Which biaxial strain in the (0001) plane gives Hg2SeS (P3m1) a density of 7.70 g/cm³? A deviation of up to 0.02 g/cm³ is accepted. The density is calculated with PET-MAD-S 1.6 in UPET. Calculations can be done for -3.6, -2.4, -1.2 and 0 % and for no other setting.

At 0 %, the result is 7.61 g/cm³. So far the result is too low. We know that stretching a crystal usually lowers its density. That points to −1.2 %, which gives 7.71 g/cm³. This meets the target, 7.70 g/cm³, within the tolerance. The search took two runs.